## Finding a crystal with the wanted maximum zone-centre phonon frequency without LO shift among crystals of space group P3m1

To find which of 13 crystals of space group P3m1 had a maximum zone-centre phonon frequency without LO shift of 368.50 cm⁻¹ (tolerance 9.00 cm⁻¹), I calculated the maximum zone-centre phonon frequency without LO shift candidate by candidate using the unnamed plane-wave code with PBE+D3(BJ). The table below lists the mean nearest-neighbour distance of each candidate, taken from earlier calculations.

```
candidate    mean nearest-neighbour distance (Å)
NaInCl4                                   2.6620
ZrHf2Te3Se3                               2.7399
NaInBr4                                   2.8758
Ti3SeS5                                   2.4223
Ga2Tl2TeSe3                               2.6413
Zn3In2S6                                  2.3748
NaInI4                                    3.0908
AlGaTe2                                   2.5765
TiSnSeS3                                  2.5462
Hf3TiSe4S4                                2.5525
Mo4Te3Se4S                                2.5587
BiPTe2                                    2.8849
AgSbI4                                    3.0484
```

In earlier results for crystals of space group P3m1, the maximum zone-centre phonon frequency without LO shift was mostly lower when the mean nearest-neighbour distance was larger, which I used to pick the next candidate.

First I calculated Ti3SeS5. Its maximum zone-centre phonon frequency without LO shift was 395.40 cm⁻¹. The result was above the target, so the next candidate needed a larger mean nearest-neighbour distance. I chose Hf3TiSe4S4 (2.5525 Å), which gave 322.41 cm⁻¹. A straight line through the last two results put the target at a mean nearest-neighbour distance of about 2.4703 Å. Of the crystals left, TiSnSeS3 came nearest (2.5462 Å), and it gave 364.15 cm⁻¹. That was within the tolerance of the target, so this crystal was the one I was looking for.